## The biaxial strain in its plane required for a given minimum direct gap of ZnO (single layer)

This entry determines the biaxial strain in its plane at which ZnO (single layer) attains a minimum direct gap of 3.050 eV, within a tolerance of 0.020 eV. The calculations use PBE+D4+U and were run in VASP. The available settings are restricted to 0, +0.75, +1.5 and +3 %, and no intermediate values can be computed.

A first calculation at 0 % yields 3.515 eV. The next run uses +1.5 % and gives 3.282 eV. It was chosen because the first run, at a setting at one end of the range, had given a value that was too high, which left only settings on one side. On a linear estimate from the preceding two runs, the target should be met near +2.99 %. The next run is at +3 %, the nearest setting available, and gives 3.046 eV. The deviation from the target is within the tolerance, and the search ends here.

A complete list of the runs, arranged in the order in which they were made, is given below.

```
strain (%),minimum direct gap (eV)
0,3.515
1.5,3.282
3,3.046
```